# On the biaxial strain in the (001) plane required for a chosen density in CoNi2RuGe4 (Pm)

The aim is to find the biaxial strain in the (001) plane that brings the density of CoNi2RuGe4 (Pm) to 8.988 g/cm³ with a tolerance of 0.030 g/cm³. Calculations are carried out at the PBEsol level in the unnamed code. No settings other than -1.5, 0, +1.5 and +3 % were included in the calculations.

The search begins at 0 %, where the value is 8.803 g/cm³. The result to date is too low. It is established that stretching a crystal usually lowers its density, so the search continues with -1.5 %, for which a value of 8.970 g/cm³ is obtained. The target is reproduced within the tolerance, and the search terminates at this point.